# The search for a given ionisation energy among films with (11-20) faces

Which of 11 films with (11-20) faces has an ionisation energy of 4.932 eV, within a tolerance of 0.060 eV? To answer this, the ionisation energy of individual candidates is calculated in turn with LDA in GPAW. The crystal structures used in these calculations had previously been relaxed with PBEsol.

Earlier calculations provide the band gap for every candidate. These values are collected below.

| candidate | crystal structure | film | band gap (eV) |
|---|---|---|---|
| GaN(11-20) | R-3m | 6.3 Å | 0.589 |
| MgBeO2(11-20) | P3m1 | 4.5 Å | 3.230 |
| Ga3AsP2(11-20) | P3m1 | 7.8 Å | 1.083 |
| MgZnO2(11-20) | P3m1 | 4.9 Å | 2.183 |
| GaInSb2(11-20) | P3m1 | 8.9 Å | 0.894 |
| AlP(11-20) | wurtzite | 9.7 Å | 1.785 |
| BaSrPI(11-20) | R3m | 6.9 Å | 0.601 |
| Zn3SeS2(11-20) | P3m1 | 3.9 Å | 2.589 |
| In2CS(11-20) | R3m | 7.6 Å | 0.542 |
| Ga2SbP(11-20) | P3m1 | 8.1 Å | 1.001 |
| SiGePbC(11-20) | R3m | 3.8 Å | 0.792 |

Earlier results for films with (11-20) faces show that those with a larger band gap mostly also have a higher ionisation energy. This tendency guides the choice of candidates here.

For GaN(11-20), the first crystal considered, the ionisation energy comes out as 4.545 eV. To raise the result, a candidate with a larger band gap is selected, namely Ga3AsP2(11-20) (1.083 eV). It yields 5.344 eV. Drawing a straight line through the two most recent results, the target corresponds to a band gap of roughly 0.828 eV. Among the candidates left, SiGePbC(11-20), with 0.792 eV, lies closest, and its calculation gives 4.927 eV. The result matches the target of 4.932 eV within the tolerance, so this crystal is identified as the one sought.